**Shear strain between [001] and [110] needed for a target mean nearest-neighbour distance of AlNi (CsCl type)**

Task: set the shear strain between [001] and [110] so that the mean nearest-neighbour distance of AlNi (CsCl type) is 2.372 Å, within 0.004 Å. Method: EAM. Program: LAMMPS 22 Jul 2025. Only the settings 0, +2.25, +4.5 and +6.75 % can be computed.

The first run, at 0 %, gives 2.453 Å. The first run used a setting at one end of the range. Its value was too high. Only settings on one side remain. The next run uses +4.5 %. It gives 2.401 Å. From the last two runs, a straight line puts the target at about +7.0 %. At +6.75 %, the closest setting, the run gives 2.375 Å. The target 2.372 Å is met within the tolerance. The search ends here.